A search was made for the biaxial strain in the (0001) plane at which the volume per atom of SiGe15 (P3m1) equals 23.49 Å³ to within 0.06 Å³, using PBEsol as implemented in GPAW. Only the settings -1, 0, +1 and +2 % can be examined, as the runs are restricted to these values.

The search begins at 0 %, where the value is 22.75 Å³.

Because stretching a crystal usually gives it more volume, a result that is too low points to the side of the range where +2 % lies, and the run at that setting gave 23.48 Å³.

This lies within the tolerance, and the search ended there.